**Finding the thickness of a film with (100) faces at which Ga2AsP (P-4m2) has the required ionisation energy**

For Ga2AsP (P-4m2), the thickness of a film with (100) faces that gives an ionisation energy of 5.025 eV, within 0.002 eV, is sought here with PBEsol in Quantum ESPRESSO. Calculations can be carried out only at the following settings: 5.9, 9.8, 13.7 and 17.7 Å.

At 5.9 Å, the first run gives 5.112 eV. With the first run at the end of the available range and its result too high, all remaining candidates lie on one side. 13.7 Å is tried next and gives 5.032 eV.

The last step went the right way but not far enough, so the next run is at 17.7 Å, further on. It gives 5.026 eV. This meets the target of 5.025 eV within the tolerance, and no further runs are needed after three runs.